This entry searches 9 point defects in crystals that contain gallium for a maximum gap near the Fermi level of 4.71 eV within 0.10 eV. Each candidate is calculated in turn with LDA in Quantum ESPRESSO.

Earlier calculations provide the change in volume per atom for all candidates, as shown here.

| candidate | crystal structure | defect | change in volume (%) |
|---|---|---|---|
| GaInN2 | P3m1 | Zn-doped, cell of 36 atoms | -1.698 |
| Al3GaO6 | R3 | Zr-doped, cell of 40 atoms | 3.314 |
| GaIn2AsP2 | P3m1 | Zn-doped, cell of 24 atoms | -0.427 |
| Al5GaN6 | P31m | 20% Zn | 2.023 |
| Ga5As4P | I-4 | Si-doped, cell of 30 atoms | 0.705 |
| Ga5AsP4 | R3m | Ge-doped, cell of 30 atoms | 0.415 |
| Ga3InAs4 | P-43m | 25% Si | -1.282 |
| GaAlN2 | P3m1 | Ge-doped, cell of 36 atoms | 1.106 |
| Ga6As5P | P3m1 | Hg-doped, cell of 36 atoms | 0.961 |

In earlier results for point defects in crystals that contain gallium, those whose change in volume per atom is larger mostly have a larger maximum gap near the Fermi level. The selection follows this rule, restricted to point defects in crystals that contain gallium. Starting with Ge-doped GaAlN2, the calculated maximum gap near the Fermi level is 2.86 eV. Too low: the search moves to a larger change in volume per atom, choosing Zr-doped Al3GaO6 (3.314 %). The result is 4.72 eV. The search stops here, since this crystal meets the target. Total: two runs.